At which biaxial strain in the (0001) plane does the band gap of GaInSeS (P-6m2) reach 0.254 eV, within 0.030 eV? We answer this with calculations using optB88-vdW in SIESTA 5.4.2. Before these calculations, the crystal structures had been relaxed with a different method, PBE+D3(BJ). Runs are available at -1.5, -0.75, 0, +0.75 and +1.5 % and at no other settings.

Our starting point is 0 %, which gives 0.554 eV. The value is above the target, but a single run does not show the direction. A second run at -0.75 % gives 0.702 eV. From a linear estimate through the last two runs we get about +1.52 %, so we run at the nearest available setting, +1.5 %. It gives 0.269 eV. This lies within the tolerance, so we are done.